# Locating the isotropic strain at which Si (P6_3/mmc) reaches a target minimum direct gap

We want to find the isotropic strain at which Si (P6_3/mmc) has a minimum direct gap of 1.20 eV, give or take 0.03 eV. The runs use r2SCAN in the unnamed plane-wave code. The choice is limited to -1.06, 0, +0.92 and +2.72 %. Runs at other settings are not possible.

At +0.92 %, the first calculation gives 1.29 eV. The value is above the target. With only one point we cannot tell the direction, so we try 0 % next and get 1.36 eV. A straight line through the last two runs reaches the target at about +2.10 %. The nearest available setting is +2.72 %, which gives 1.13 eV. Settings +0.92 % and +2.72 % bracket the target of 1.20 eV, but neither result lies within the tolerance, and there is no available setting between them. The best we can report is +2.72 %, which gave 1.13 eV. Linear interpolation between the two places the target at about +1.93 %.